**Tuning the Poisson's ratio of Li2S (antifluorite) by pressure**

Which pressure gives Li2S (antifluorite) a Poisson's ratio of 0.3183, within 0.0070? Runs with PBEsol in Quantum ESPRESSO 7.5 settle it. Calculations can be done at 0, 5, 10, 15 and 20 GPa and at no other setting.

At 0 GPa the result is 0.1847. Starting at the extreme setting left a value that is too low. Every remaining setting lies on one side. The next run uses 5 GPa and gives 0.2378.

The last step moved toward the target but fell short. A run further on, at 15 GPa, gives 0.2995. The last two results, joined by a straight line, hit the target at about 18.0 GPa. A run at 20 GPa, the nearest setting, gives 0.3199. This is within the tolerance of the target, so the search ends.